# Dependence of the lattice parameter a of WMo6C7 (P-6m2) on pressure

At which pressure does WMo6C7 (P-6m2) attain a lattice parameter a of 2.8913 Å, within 0.0008 Å? The question was addressed by a series of revTPSS calculations in VASP. Only the settings 0, 2, 4 and 6 GPa can be used for the runs.

The first run, at 0 GPa, gave 2.9027 Å.

Because pressure usually shortens the lattice parameters, a result that is too high indicates on which side the next setting lies. 4 GPa was therefore run, giving 2.8914 Å. With this result inside the tolerance, the search was concluded after two runs.